# Finding the strain along [100] under uniaxial stress that gives Al2Ga2BiAs3 (Pm) a chosen transverse strain

We look for the strain along [100] under uniaxial stress that brings the transverse strain of Al2Ga2BiAs3 (Pm) to 0.140 %, within 0.020 %, using PBE+D3(BJ) calculations in VASP 6.6.1. The accessible settings are limited to -1, -0.5, +0.5 and +1 %.

The first run, at -1 %, gives 0.260 %. -0.5 % is chosen next, because the value is too high and a crystal that is stretched in one direction usually shrinks across it. It gives 0.132 %. That is within the tolerance. The search stops here, after two runs. Interpolating between the runs gives about -0.531 % for exactly 0.140 %.